Target: surface energy of 0.987 J/m², tolerance 0.050 J/m², among 12 films with (111) faces. Surface energy is computed per candidate, using PBEsol in VASP 6.6.1.

For each candidate, mean nearest-neighbour distance is already known from earlier calculations:

```
candidate   crystal structure    film  mean nearest-neighbour distance (Å)
In2Pt(111)       antifluorite   3.7 Å                                2.718
Mg3Cd(111)         Cu3Au type   7.6 Å                                3.103
Rh2P(111)        antifluorite  12.7 Å                                2.363
Co3Pt(111)         Cu3Au type   6.2 Å                                2.478
Mg3Sn(111)         Cu3Au type   7.7 Å                                3.119
TiZn3(111)         Cu3Au type   4.5 Å                                2.571
LiZn(111)               Fd-3m  10.5 Å                                2.557
MgAg3(111)         Cu3Au type   7.1 Å                                2.871
HfAl3(111)         Cu3Au type   7.0 Å                                2.819
LiAl3(111)         Cu3Au type   9.3 Å                                2.803
Ni3Sn(111)         Cu3Au type   6.4 Å                                2.525
Cu2O(111)               Pn-3m   7.4 Å                                1.831
```

Earlier results on films with (111) faces show a trend: where mean nearest-neighbour distance is larger, surface energy is mostly lower. Candidates are chosen with this in mind. First candidate: Mg3Sn(111). Surface energy: 0.620 J/m². Result too low. Next candidate MgAg3(111), mean nearest-neighbour distance 2.871 Å, smaller than before. Result 0.996 J/m². That matches the target of 0.987 J/m², so this crystal is the answer. Search closed after two runs.